We sought the strain along [0001] under uniaxial stress at which the volume per atom of SiC (R3m) reached 10.308 Å³ to within 0.006 Å³, using PBEsol calculations in VASP 6.6.1. Runs were possible only at -0.5, 0, +0.5 and +1 %.

The first run, at 0 %, gave 10.351 Å³.
So far the value had been too high. As stretching a crystal usually gives it more volume, the search continued at -0.5 %, where the result was 10.310 Å³.
The value was within the tolerance, which ended the search.